The question for BiSbTe3 (P3m1) is which pressure puts its minimum direct gap at 0.50 eV, allowing 0.01 eV either way. We find out with GLLB-SC calculations in GPAW. The calculations start from structures that had already been relaxed with r2SCAN+D3(BJ). Only the settings 0, 0.5, 1 and 2 GPa were available for the calculations.

The search begins at 1 GPa, with a result of 0.45 eV. Since the value is too low and one run leaves the direction open, we add a run at 0.5 GPa, giving 0.50 eV. The result is within the tolerance, so the search is complete after two runs in total.